Crystals of space group P4mm screened for a target maximum zone-centre phonon frequency without LO shift

A crystal with a maximum zone-centre phonon frequency without LO shift of 800 cm⁻¹ (tolerance 20 cm⁻¹) is sought among 15 crystals of space group P4mm. Each candidate is calculated in turn, using PET-MAD-S 1.6 in UPET.

The volume per atom of each candidate, taken from earlier calculations, is listed below.

| candidate | volume per atom (Å³) |
|---|---|
| BaCd2AsP | 30.088 |
| Zr3Nb3C2N4 | 11.745 |
| In3Au3P2N2 | 19.321 |
| Ba2ZrTiO6 | 13.936 |
| NiPdSi2 | 12.841 |
| Li2PbSbP | 23.436 |
| Ag3Au2Pd3 | 16.496 |
| W3MoS12 | 28.201 |
| CdSn2Pb2Te5 | 32.011 |
| PtRhMo2 | 15.032 |
| Li2Ag2TeSe | 20.588 |
| Na2Ag2TeSe | 23.751 |
| Mg2Ag2CS | 17.783 |
| Sc3Al2InN6 | 10.632 |
| LaYPt4Pb4 | 24.580 |

Among crystals of space group P4mm, earlier results indicate that a larger volume per atom mostly goes with a lower maximum zone-centre phonon frequency without LO shift. The choice of candidates was guided by this. First run, PtRhMo2: maximum zone-centre phonon frequency without LO shift 256 cm⁻¹. To raise the value, Sc3Al2InN6 is calculated (volume per atom 10.632 Å³, smaller): 814 cm⁻¹. This result meets the target of 800 cm⁻¹, so the crystal sought has been found, after two runs.